This entry finds the pressure at which the Fermi velocity of InCu2Au (F-43m) reaches 12.999 ×10⁵ m/s, within 0.020 ×10⁵ m/s. Calculations with PBEsol in VASP supply each value. Runs are possible at 0, 4, 8, 12 and 16 GPa only.

Starting at 0 GPa, the calculation gives 12.825 ×10⁵ m/s.

The opening run takes the outermost setting and falls short of the target. No setting lies further out, so the next candidate is 4 GPa. It gives 12.955 ×10⁵ m/s.

The last step moved the right way but not far enough, so the next run goes further, to 12 GPa. It gives 13.170 ×10⁵ m/s.

The target lies between the results at 4 GPa and 12 GPa, so the next run uses 8 GPa, which lies between them. It gives 13.073 ×10⁵ m/s.

The search ends without a match. The results for 4 GPa and 8 GPa, two adjacent settings, enclose 12.999 ×10⁵ m/s but both miss the tolerance. Of the two, 4 GPa comes closest with 12.955 ×10⁵ m/s. Interpolating linearly between them gives an estimate of about 5.5 GPa.